The task is to pick from 14 films with (11-20) faces that contain phosphorus the one whose ionisation energy comes within 0.1 eV of 5.4 eV. Calculations with PBEsol in GPAW 26.7.0 are run for one candidate at a time.

We start from what earlier calculations have already established, namely the mean nearest-neighbour distance of each candidate, given in the table that follows.

```json
[
  {"candidate": "SrZn2P2(11-20)", "crystal structure": "P-3m1", "film": "6.1 Å", "mean nearest-neighbour distance (Å)": 2.4963},
  {"candidate": "AlInBiP(11-20)", "crystal structure": "R3m", "film": "6.5 Å", "mean nearest-neighbour distance (Å)": 2.4932},
  {"candidate": "CdSnP2(11-20)", "crystal structure": "P3m1", "film": "8.3 Å", "mean nearest-neighbour distance (Å)": 2.4729},
  {"candidate": "NaLi5P2(11-20)", "crystal structure": "P3m1", "film": "8.6 Å", "mean nearest-neighbour distance (Å)": 2.5025},
  {"candidate": "B2PN(11-20)", "crystal structure": "R3m", "film": "8.7 Å", "mean nearest-neighbour distance (Å)": 1.6314},
  {"candidate": "Cd2PI(11-20)", "crystal structure": "P3m1", "film": "4.3 Å", "mean nearest-neighbour distance (Å)": 2.5323},
  {"candidate": "In2PN(11-20)", "crystal structure": "P3m1", "film": "3.8 Å", "mean nearest-neighbour distance (Å)": 2.1521},
  {"candidate": "CsKZn2P2(11-20)", "crystal structure": "–", "film": "8 Å, Cs at the surface", "mean nearest-neighbour distance (Å)": 2.5663},
  {"candidate": "TlSbPBr(11-20)", "crystal structure": "R3m", "film": "7.9 Å", "mean nearest-neighbour distance (Å)": 2.7159},
  {"candidate": "AlInAsP(11-20)", "crystal structure": "P3m1", "film": "4.1 Å", "mean nearest-neighbour distance (Å)": 2.3867},
  {"candidate": "Al3As2P(11-20)", "crystal structure": "P3m1", "film": "5.9 Å", "mean nearest-neighbour distance (Å)": 2.3970},
  {"candidate": "KTiPBr(11-20)", "crystal structure": "R3m", "film": "3.8 Å", "mean nearest-neighbour distance (Å)": 2.6217},
  {"candidate": "SrZrPI(11-20)", "crystal structure": "R3m", "film": "8.1 Å", "mean nearest-neighbour distance (Å)": 2.7110},
  {"candidate": "InBAsP(11-20)", "crystal structure": "P3m1", "film": "7.4 Å", "mean nearest-neighbour distance (Å)": 2.1066}
]
```

For films with (11-20) faces that contain phosphorus, earlier results indicate that mean nearest-neighbour distance and ionisation energy mostly run against each other. A larger mean nearest-neighbour distance tends to mean a smaller value of ionisation energy, and we let this steer the search. The search opens with CsKZn2P2(11-20), whose ionisation energy is 3.0 eV. We are below the target and therefore move to a smaller mean nearest-neighbour distance. For In2PN(11-20), at 2.1521 Å, we find 5.4 eV. With this result the search ends, since the crystal matches the target of 5.4 eV.